### Crystals of two elements screened by cohesive energy

Which of 15 crystals of two elements has a cohesive energy of 2.36 eV/atom, within 0.10 eV/atom? Candidates are calculated one by one with RPA@HF in VASP 6.6.1. The crystal structures were relaxed beforehand with r2SCAN+rVV10.

The mean atomic mass is already known for every candidate:

| candidate | mean atomic mass (u) |
|---|---|
| BP (P6_3/mmc) | 21 |
| BN (P6_3/mmc) | 12 |
| CO2 (Cmce) | 15 |
| PbS (P4/nmm) | 120 |
| CO2 (Pbcn) | 15 |
| SrO (P4/nmm) | 52 |
| CO2 (rutile) | 15 |
| BeC2 (rutile) | 11 |
| PbO (P4/nmm) | 112 |
| BN (P-6m2) | 12 |
| CdS (Cmcm) | 72 |
| BN (wurtzite) | 12 |
| MgC2 (rutile) | 16 |
| PbS (Cmcm) | 120 |
| BN (Fmm2) | 12 |

Among crystals of two elements, those with a higher mean atomic mass mostly have a lower cohesive energy, according to earlier results. The choice follows that. BP comes first, with a cohesive energy of 4.46 eV/atom. The last result is above the target, so the search moves to a higher mean atomic mass. CdS, with 72 u, gives 2.32 eV/atom. The search ends with CdS, at 2.32 eV/atom, after two runs.